# Shear modulus among crystals of the Cu3Au type

The question addressed here is which of 13 crystals of the Cu3Au type has a shear modulus of 30.01 GPa, within 2.00 GPa. The shear modulus is calculated for one candidate at a time with EAM in LAMMPS.

Previous calculations have established the volume per atom of each candidate, and these values are summarized in the table.

```
candidate  volume per atom (Å³)
MgAg3                      18.2
AgPt3                      15.1
FeCu3                      11.9
AlPb3                      27.4
CuPt3                      13.9
Co3Pt                      11.9
Ti3Ag                      18.0
Ni3Au                      12.4
Co3Cu                      11.3
Au3Pd                      16.4
FeCo3                      11.3
NiAg3                      15.9
NiPt3                      13.9
```

Earlier results for crystals of the Cu3Au type show that those with a larger volume per atom mostly have a lower shear modulus, and this tendency guides the choice of candidates.

1. Starting with NiPt3, the calculated shear modulus amounts to 74.23 GPa.
2. Because this value is above the target, the next calculation concerns MgAg3, whose volume per atom is larger, at 18.2 Å³. It returns 21.10 GPa.
3. A linear estimate based on the last two calculations gives a volume per atom of approximately 17.5 Å³. The search continues with Ti3Ag, whose volume per atom of 18.0 Å³ is the nearest available, and obtains 30.96 GPa.

With this value the search is complete, as this crystal meets the requirement.